**Locating a target maximum zone-centre phonon frequency without LO shift among crystals that contain carbon**

The question here is which of 15 crystals that contain carbon has a maximum zone-centre phonon frequency without LO shift of 361.7 cm⁻¹, within 20.0 cm⁻¹. The maximum zone-centre phonon frequency without LO shift is calculated with PBE in Quantum ESPRESSO, one candidate at a time. We begin from the bulk modulus of each candidate, known from earlier calculations and shown in the table below.

\begin{tabular}{lrr}
\hline
candidate & structure & bulk modulus (GPa) \\
\hline
Si5SnC6 & P3m1 & 191.83 \\
Si5GeC4 & I-4 & 167.33 \\
LiAlC & P6\_3/mmc & 72.06 \\
MoC & rock salt & 336.52 \\
ScRu3C & Pm-3m & 238.65 \\
TiC & zinc blende & 164.72 \\
Nb2MoCN2 & P-6m2 & 309.91 \\
SiCO4 & C222\_1 & 54.37 \\
Si5PbC6 & P31m & 188.05 \\
VC & rock salt & 307.11 \\
WMoSiC & Pmm2 & 248.86 \\
TaC & rock salt & 327.18 \\
NbC & rock salt & 301.84 \\
TaNbC2 & P4/mmm & 313.26 \\
HfC & rock salt & 239.30 \\
\hline
\end{tabular}

Earlier results for crystals that contain carbon show that those with a higher bulk modulus mostly have a lower maximum zone-centre phonon frequency without LO shift. This guides the choice of the next candidate.

A first calculation for Si5PbC6 yields a maximum zone-centre phonon frequency without LO shift of 866.4 cm⁻¹. This is too high, so we turn to a crystal with a higher bulk modulus: MoC, with 336.52 GPa. It gives 375.5 cm⁻¹. MoC meets the target with 375.5 cm⁻¹, after two runs in total.